# Minimum optical phonon frequency of SnSb2Te4 (R-3m) as a function of biaxial strain in the (0001) plane

Calculations with r2SCAN+rVV10 in the unnamed plane-wave code are used to find the biaxial strain in the (0001) plane at which SnSb2Te4 (R-3m) attains a minimum optical phonon frequency of 33.91 cm⁻¹, to within 0.10 cm⁻¹. Calculations are available only at the settings -2.4, -1.2, 0, +1.2 and +2.4 %.

Starting at 0 %, the calculation returns 33.39 cm⁻¹. The result lies below the target. Since one run alone does not indicate the direction, a second run follows at −2.4 %, giving 33.95 cm⁻¹. The target of 33.91 cm⁻¹ is thereby met within the tolerance, and the search ends after two runs.